### Biaxial strain in the (11-20) plane required for a target in-plane stress in IrTe2 (CdI2 type)

At which biaxial strain in the (11-20) plane does the in-plane stress of IrTe2 (CdI2 type) reach −0.755 GPa, within 0.100 GPa? Calculations with r2SCAN+D3(BJ) in VASP answer this. Runs are available only at -1.5, -0.75, +0.75 and +1.5 %.

Starting at −1.5 % gives a value of −1.569 GPa. So far the value was too low. The next setting, +0.75 %, lies on the side indicated by the fact that more stretching needs more tensile stress. Its result was 0.589 GPa. A straight line through the last two runs reaches the target at about −0.65 %. The nearest available setting, −0.75 %, gives −0.718 GPa. This lies within the tolerance of the target, so the search ends.

The runs described above are collected below in chronological order.

| strain (%) | in-plane stress (GPa) |
|---|---|
| −1.5 | −1.569 |
| 0.75 | 0.589 |
| −0.75 | −0.718 |